# Which of the sheets that contain nickel meets a set ionisation energy

Target: an ionisation energy of 5.257 eV, within 0.100 eV, from a pool of 10 sheets that contain nickel. Each run covers one candidate, using PBEsol in GPAW 26.7.0.

From earlier calculations, the mean nearest-neighbour distance of every candidate is already known:

| candidate | mean nearest-neighbour distance (Å) |
|---|---|
| NiI2 | 2.689 |
| NiO2 | 1.862 |
| CdNi2Cl6 | 2.388 |
| NiRuF6 | 1.939 |
| CoNi2Cl6 | 2.362 |
| NiPtO4 | 1.908 |
| NiCl2O8 | 1.510 |
| NiRuI6 | 2.616 |
| NiBr2 | 2.501 |
| Zn3NiBr8 | 2.552 |

Earlier results for sheets that contain nickel show that those with a larger mean nearest-neighbour distance mostly have a lower ionisation energy. This guides the choice of candidates.

First up is CoNi2Cl6: 6.185 eV.

Too high. Moving to a larger mean nearest-neighbour distance, we try NiI2 (2.689 Å) and get 5.030 eV.

A straight line through the last two results puts the target at a mean nearest-neighbour distance of about 2.625 Å. Of the candidates left, NiRuI6 comes nearest with 2.616 Å, and it gives 5.232 eV.

The search is therefore over: this crystal meets 5.257 eV.